**Search over share of As replaced by N for a target lattice parameter a in InAs (zinc blende)**

This section determines the share of As replaced by N that gives InAs (zinc blende) a lattice parameter a of 5.2337 Å, within 0.0600 Å, from PET-OMAD-S calculations in UPET. The available settings are limited to 0, 25, 50, 75 and 100 %.

At 25 %, the first calculation yields 5.8141 Å. The value exceeds the target. To find the direction, we run a second calculation at 0 %, which gives 6.0928 Å. The last two runs define a straight line that meets the target at about 77 %. We therefore calculate at 75 %, the nearest option, which gives 5.2656 Å. This value is within the tolerance, which ends the search.